### Finding a crystal with a specified minimum direct gap among crystals that contain germanium

Among 8 crystals that contain germanium, we seek one with a minimum direct gap of 1.15 eV within 0.02 eV. The calculations use r2SCAN as implemented in VASP 6.6.1, one candidate at a time. The geometries come from an earlier relaxation with rVV10.

Each candidate is listed with its known mean atomic mass.

| candidate | mean atomic mass (u) |
|---|---|
| Ge4Se3S (Pm) | 69.9 |
| Ge4TeSeS2 (Pm) | 70.2 |
| GeSnTeSe (R3m) | 99.5 |
| GeBiSbSe4 (R3m) | 102.8 |
| Y2Ge2Te5 (P-3m1) | 106.8 |
| Sc3GeSbSe7 (P3m1) | 73.5 |
| Sc2Ge2Te5 (P-3m1) | 97.0 |
| Y2Ge2O5 (P-3m1) | 44.8 |

The choice of candidates follows a trend in earlier results for crystals that contain germanium. There, a higher mean atomic mass mostly comes with a smaller minimum direct gap. We start with GeBiSbSe4, which gives 0.47 eV. The result is too low. We therefore pick a crystal with a lower mean atomic mass: Y2Ge2O5, at 44.8 u. It gives 1.14 eV. The target, 1.15 eV, is thus met by this crystal. In total the search took two runs.